Selecting from crystals of space group I-4m2 that contain boron by their formation energy

We look for a formation energy of -0.3789 eV/atom, to within 0.0500 eV/atom, among 12 crystals of space group I-4m2 that contain boron, calculating the candidates one by one with PBEsol in Quantum ESPRESSO.

The table below lists the known mean atomic mass of each candidate.

```
candidate    mean atomic mass (u)
InB2P3                         38
Ga3B2N5                        30
FeNiB2                         34
B7P2N5                         15
Ga2BSb2As                      78
B8Sb4As3P                      52
Al2Ga2B3As7                    54
B3SbN2                         30
ZrBN2Cl                        33
Al2BAs2P                       41
B7PN6                          14
MnFeB2                         33
```

For crystals of space group I-4m2 that contain boron, earlier results suggest that the formation energy is mostly higher where the mean atomic mass is higher. We let this guide the search.

Our first choice is InB2P3. Its formation energy is -0.0550 eV/atom. The result is above the target, so we pick a crystal with a lower mean atomic mass. Ga3B2N5, at 30 u, gives -0.6162 eV/atom. That is too low, so next comes a crystal with a higher mean atomic mass: FeNiB2, whose mean atomic mass is 34 u. It gives -0.3671 eV/atom. So this is the crystal in question, and no further candidates need to be checked.